# Adjusting biaxial strain in the (0001) plane to reach a target mean nearest-neighbour distance for Sr2BBrN2 (R-3m)

To identify the biaxial strain in the (0001) plane giving a mean nearest-neighbour distance of 2.0695 Å (tolerance 0.0010 Å) for Sr2BBrN2 (R-3m), we performed PET-OMat-S calculations in UPET 0.3.1 at several settings. Runs are available at -3, -2, -1 and 0 % and at no other settings.

The initial setting of -1 % results in 2.0655 Å.

The value obtained so far is too low. Since stretching a crystal usually moves its atoms apart, the next run was made at 0 %, which gives 2.0728 Å. Although the target of 2.0695 Å is bracketed by the results for the adjacent settings -1 % and 0 %, both lie outside the tolerance. Of the two, 0 % gives the closer value, 2.0728 Å. Linear interpolation suggests that the target would be reached at roughly -0.5 %.